# Strain along [0001] under uniaxial stress as a route to a target Fermi velocity in PdTe (NiAs type)

Calculations with PBEsol in Quantum ESPRESSO are used to find at which strain along [0001] under uniaxial stress the Fermi velocity of PdTe (NiAs type) comes to 5.955 ×10⁵ m/s, within 0.007 ×10⁵ m/s. Runs could be performed at -3.6, -2.4, -1.2 and 0 % and at no other settings.

The search begins at -3.6 %, which gives 6.094 ×10⁵ m/s.

With the first run placed at the extreme end of the range and its result too high, the search could only move in one direction. -2.4 % was therefore tried next, giving 6.051 ×10⁵ m/s.

By a linear estimate from the last two runs, the target lies at about +0.3 %. At 0 %, the nearest setting available, the value is 5.956 ×10⁵ m/s.

That result is within the tolerance, and no further runs were needed.

For reference, the following table gathers every run described above in the sequence in which it was made.

```
strain (%),mean Fermi velocity (×10⁵ m/s)
-3.6,6.094
-2.4,6.051
0,5.956
```